For SnSiO4 (P-42_1m), the biaxial strain in the (001) plane giving a minimum direct gap of 1.439 eV (within 0.007 eV) is determined by a series of PBE+D3 runs in SIESTA. Prior to these calculations, the structures had been relaxed with PBE. No settings other than -0.75, 0, +0.75 and +1.5 % were considered in the runs.

At 0 %, the first run yields 1.527 eV. With the value too high and only one run available, the direction is unknown. A second run is therefore made at +0.75 %, giving 1.477 eV.

From the last two runs, a straight line suggests about +1.32 %. The closest setting available is +1.5 %, which yields 1.435 eV. This result lies within the tolerance, so no further runs are made.